### Selection of a crystal by band gap from crystals of space group R3

Which of 11 crystals of space group R3 has a band gap of 5.1 eV within 0.2 eV is determined by PBE calculations in the unnamed plane-wave code, one candidate at a time.

Each candidate's volume per atom, as obtained in earlier calculations, is given in the table.

| candidate | volume per atom (Å³) |
|---|---|
| ScAl2GaO6 | 9.846 |
| Al3GaSe6 | 21.334 |
| La2ScAlO6 | 13.647 |
| Mg2WGeO6 | 11.444 |
| Sc2AlGaO6 | 10.518 |
| Li7NbO6 | 9.407 |
| Fe2RuBiO6 | 11.844 |
| Y3Au3Se4S2 | 26.672 |
| Co4SiGe3 | 12.053 |
| LiHf2FeO6 | 11.685 |
| AlB2N3 | 7.505 |

For crystals of space group R3, earlier results show that a larger volume per atom mostly goes with a smaller band gap, and the choice of candidates follows this.

1. First, ScAl2GaO6 is calculated: 4.5 eV.
2. This is too low, so a crystal with a smaller volume per atom is next: AlB2N3, at 7.505 Å³. It gives 5.0 eV.

With the target of 5.1 eV met within tolerance, this crystal ends the search. In total, two runs were made.